Question: which of 9 crystals of space group P6/mmm has a formation energy of -0.324 eV/atom, within 0.030 eV/atom? We calculate the formation energy one candidate at a time, using LDA in the unnamed plane-wave code. The table below shows the mean nearest-neighbour distance for each candidate. These values come from earlier calculations.

| candidate | mean nearest-neighbour distance (Å) |
|---|---|
| NiC6 | 1.54 |
| ThAu2 | 2.88 |
| ThCu2 | 2.65 |
| CeZn2 | 2.76 |
| CuC6 | 1.54 |
| LaZn2 | 2.79 |
| CaZn2 | 2.70 |
| ThCd2 | 3.01 |
| ThNi2 | 2.53 |

The choice is guided by earlier results for crystals of space group P6/mmm. They show that a larger mean nearest-neighbour distance mostly comes with a lower formation energy.

1. Candidate 1 is CaZn2. It gives -0.278 eV/atom.
2. The result is above the target. The next candidate should have a larger mean nearest-neighbour distance. We take CeZn2, whose mean nearest-neighbour distance is 2.76 Å, and get -0.230 eV/atom.
3. With CeZn2, the value moved away from the target. This shows that the mean nearest-neighbour distance is only a rough guide. Since the value is too high, we look for a larger mean nearest-neighbour distance. ThAu2 has 2.88 Å. It gives -0.752 eV/atom.
4. A straight line through the last two results puts the target at a mean nearest-neighbour distance of about 2.78 Å. Of the remaining candidates, LaZn2 comes nearest (2.79 Å). It gives -0.320 eV/atom.

The result is close enough to the target. So this crystal is the one we wanted.